The task: find the pressure at which Mn3Sn (P6_3/mmc) has a lattice parameter c of 4.2189 Å, within 0.0020 Å. We calculate with PBEsol in VASP. The answer has to come from a fixed set of settings, because runs are possible only at 0, 2, 4 and 6 GPa.

At 0 GPa, our first run yields 4.2480 Å.

The value so far is too high. Since pressure usually shortens the lattice parameters, we move to 2 GPa, which gives 4.2340 Å.

We fit a straight line to the last two runs and read off about 4.2 GPa. The run at 4 GPa, nearest to that, gives 4.2201 Å.

This is within the tolerance, so the search stops here.